Out of 12 crystals of the Cu3Au type, the aim was to find one with a shear modulus of 38.06 GPa, allowing 4.00 GPa. Candidates were calculated one after another with PET-OMat-S in UPET. The mean nearest-neighbour distance of each candidate was already known from earlier calculations and is listed below.

```
candidate	mean nearest-neighbour distance (Å)
Ni3Si	2.475
TiCo3	2.527
InAg3	2.995
TaPd3	2.810
YAl3	3.015
YIn3	3.296
YGa3	3.035
FeCu3	2.568
Co3Ru	2.535
LaBi3	3.551
Co3Au	2.616
Mg3Sc	3.191
```

Among crystals of the Cu3Au type, earlier results showed that the shear modulus was mostly lower where the mean nearest-neighbour distance was larger. The search followed this trend. The first candidate was InAg3, whose shear modulus came out as 12.17 GPa. The value lay below the target, so the search moved to a smaller mean nearest-neighbour distance. For TaPd3, with 2.810 Å, the calculation gave 39.02 GPa. The value was close enough to 38.06 GPa, and the search stopped with this crystal.